## Screening crystals that contain nitrogen for a specified minimum direct gap

Out of 12 crystals that contain nitrogen, the search looks for one with a minimum direct gap of 0.72 eV ± 0.10 eV. Each candidate is calculated in turn with r2SCAN in the unnamed plane-wave code.

For every candidate, the mean atomic mass is available in advance, as shown here.

```
candidate  structure  mean atomic mass (u)
LaHfNO2         Imma                 72.68
AlGaIn2N4         Pm                 47.80
SiGeSnN4          Cm                 39.35
YAl2GaN4      I4/mmm                 33.58
ScAl2B2N5        R3m                 19.06
Y2Sc3AlN6       C2/m                 35.31
YAl4N5          C2/m                 26.69
Al4As2PN          Cm                 37.84
GeSn5N8          I-4                 55.59
LaY4N5          R-3m                 56.46
Y2Sc5GaN8     P4/mmm                 36.52
AlGa2N3         Imm2                 34.74
```

The search draws on a tendency seen in earlier results for crystals that contain nitrogen, where those with a higher mean atomic mass mostly have a smaller minimum direct gap.

The first calculation, for YAl2GaN4, yields 2.29 eV. The value is above the target. Next comes a crystal with a higher mean atomic mass: LaY4N5, at 56.46 u. Its result is 0.78 eV. This value lies within the tolerance, which identifies the crystal sought. The search stops after two runs.